This section describes how I searched for the biaxial strain in the (0001) plane at which the in-plane stress of MgZn2SeS2 (P3m1) equals 1.563 GPa within 0.400 GPa, with calculations at the vdW-DF-C09 level in SIESTA 5.4.2. Only -3, -1.5, +1.5 and +3 % can be used as settings.

I started at −3 %, which gives −3.817 GPa.

At this point the result was too low. It is known that more stretching needs more tensile stress, so the next run used +1.5 % and gave 1.728 GPa.

This run, at +1.5 % with 1.728 GPa, satisfies the target, and I stopped the search after two runs.